The following runs, performed with PBE in VASP 6.6.1, seek the pressure that brings the mean nearest-neighbour distance of CuAgCl2 (R3m) to 2.324 Å, with a tolerance of 0.006 Å. Calculations are available only at the following settings: 0, 1.5, 3 and 6 GPa.

The search begins at 1.5 GPa, where the result is 2.359 Å. So far the result is too high. It is known that pressure usually brings the atoms closer together. The search therefore moves to 6 GPa, which yields 2.274 Å. Linear estimation from the two latest results suggests a setting of about 3.4 GPa. The nearest one available, 3 GPa, returns 2.326 Å. This lies within the tolerance around the target of 2.324 Å, and the search ends after three runs.